Calculations with r2SCAN+rVV10 in the unnamed plane-wave code are made, one candidate after another, to find which of 11 crystals of space group C2/m that contain oxygen reaches a band gap of 1.29 eV within 0.10 eV. All structures used here were first relaxed with r2SCAN. Known in advance for all candidates is the mean atomic mass, as listed here:

| candidate | mean atomic mass (u) |
|---|---|
| Na2CoSnO4 | 36.0 |
| GaIn2Cu3O6 | 48.8 |
| Sr2NiTeO6 | 45.8 |
| LuNbO4 | 55.3 |
| In4PIO4 | 68.1 |
| Y4PIO4 | 57.7 |
| ScIn2Cu3O6 | 46.8 |
| Mg4NiO5 | 23.6 |
| NbGaO4 | 37.8 |
| AlIn2Cu3O6 | 45.3 |
| Bi4PIO4 | 105.8 |

The choice follows a trend seen in earlier results for crystals of space group C2/m that contain oxygen, in which a higher mean atomic mass mostly goes with a smaller band gap. The search begins with In4PIO4. Its band gap is calculated to be 0.00 eV. As the result falls short of the target, the next candidate should have a lower mean atomic mass. ScIn2Cu3O6, with 46.8 u, gives 1.37 eV. The search thus ends with this crystal, whose value matches the target of 1.29 eV within the tolerance.